# Zn3Hg2Te3S2 (Cm): finding the share of Zn replaced by Mg that gives a chosen mean nearest-neighbour distance

Using SevenNet-l3i5+D3(BJ) in SevenNet, I searched for the share of Zn replaced by Mg that brings the mean nearest-neighbour distance of Zn3Hg2Te3S2 (Cm) to 2.5865 Å, within 0.0030 Å. The available settings are 0, 33.3, 50, 83.3 and 100 %. No runs are possible between or beyond these values.

At 100 %, the first run gave 2.6550 Å. The first run, made at the limit of the available settings, produced a value that was too high. All remaining candidates therefore lay on one side of it, and of these I took 83.3 %, which gave 2.6272 Å. The last two runs put the target at about 59 % on a straight line. At 50 %, the nearest available setting, I got 2.5934 Å. Since the last step helped but fell short, I moved on to 33.3 %, which gave 2.5863 Å. Since this lies within the tolerance, no further runs were needed. The search took four runs in total.